Among 11 crystals of space group I4/mmm, one with a maximum zone-centre phonon frequency without LO shift of 194.1 cm⁻¹ is sought. The tolerance is 20.0 cm⁻¹. Calculations use SevenNet-0 in SevenNet and cover one candidate per run. The following table gives each candidate with its mean atomic mass, known beforehand.

| candidate | mean atomic mass (u) |
|---|---|
| Sc2CuS4 | 40.24 |
| Ce2AsO2 | 77.43 |
| Mg2ScPO2 | 26.09 |
| Zr2Au | 126.47 |
| Cd4Ag5 | 109.89 |
| Sc4AlN5 | 27.68 |
| Mg5Cu2O7 | 25.76 |
| Ba4SrO5 | 71.69 |
| Ba3Sn2O7 | 63.45 |
| Sr2TiN2Cl2 | 46.00 |
| Fe2NiPt | 91.37 |

For crystals of space group I4/mmm, earlier results link the mean atomic mass to the maximum zone-centre phonon frequency without LO shift. A higher mean atomic mass mostly means a lower maximum zone-centre phonon frequency without LO shift. Candidates are chosen accordingly. The first candidate is Mg2ScPO2. Its maximum zone-centre phonon frequency without LO shift comes out as 453.6 cm⁻¹. The last result is too high. A crystal with a higher mean atomic mass is next. This is Ce2AsO2, with a mean atomic mass of 77.43 u. It gives 417.7 cm⁻¹. Since the value is too high, Zr2Au follows. Its mean atomic mass of 126.47 u is higher. The calculation gives 190.9 cm⁻¹. Zr2Au meets the target with 190.9 cm⁻¹. The search took three runs.